We want the volume per atom of LaAlO3 (cubic perovskite) to be 10.60 Å³, within 0.01 Å³, and vary the share of La replaced by Bi to get there. The calculations use r2SCAN in VASP 6.6.1. The calculations are limited to 0, 25, 50, 75 and 100 %, and no other settings are possible.

Starting at 25 %, the value comes out as 10.78 Å³.

Too high. One run alone does not tell which way to move, so a second run follows at 75 %, giving 10.66 Å³.

The change went the right way, so we go on to 100 %. The result is 10.61 Å³.

That is close enough to the target 10.60 Å³, and the search ends after three runs.

For reference, here are the runs described above, listed in the order they were done.

```
share replaced (%)  volume per atom (Å³)
25                                 10.78
75                                 10.66
100                                10.61
```